This brief records a search for the biaxial strain in the (0001) plane that brings the mean nearest-neighbour distance of MnCoSn2O6 (R3) to 2.018 Å, to within 0.002 Å, using rigid-ion Morse as implemented in LAMMPS 22 Jul 2025. Calculations are available only at the following settings: -3, -1.5, 0, +1.5 and +3 %.

A first calculation is made at 0 %, with the result 2.039 Å. At this stage the result is too high. It is known that stretching a crystal usually moves its atoms apart. The search therefore moves to -1.5 %, where the value is 2.028 Å. The straight line through the previous two results meets the target at about -2.9 %. Taking the nearest available setting, -3 %, the value obtained is 2.017 Å. The search is complete after three runs: -3 % gives 2.017 Å, meeting the target.